The question addressed is at which biaxial strain in the (0001) plane the maximum zone-centre phonon frequency without LO shift of Ga4TeSeS2 (P3m1) comes to 299.5 cm⁻¹, within 0.5 cm⁻¹. It is answered with rVV10 calculations in the unnamed plane-wave code. The available settings are limited to 0, +0.5, +1 and +1.5 %.

A first run is made at 0 % and gives 302.7 cm⁻¹. The first run was made at one end of the available settings, and its value was too high. Only settings on one side remain, so +0.5 % was run next. It gave 299.2 cm⁻¹. This lies within the tolerance of the target, and the search is stopped here. Exactly 299.5 cm⁻¹ is estimated, by interpolation, to be reached at about +0.457 %.